# Tuning the volume per atom of HfCoWSi2 (I-4m2) by biaxial strain in the (001) plane

The question is which biaxial strain in the (001) plane brings the volume per atom of HfCoWSi2 (I-4m2) to 15.33 Å³, within 0.03 Å³. It is answered with PET-OMat-S in UPET 0.3.1. Values are available at -1.5, 0, +1.5 and +3 %. Other settings have no entries.

We start at +3 %. This gives 15.48 Å³.
So far the result is too high. We know that stretching a crystal usually gives it more volume. This points to +1.5 %, which gives 15.32 Å³.
This is within the tolerance. The search ends here.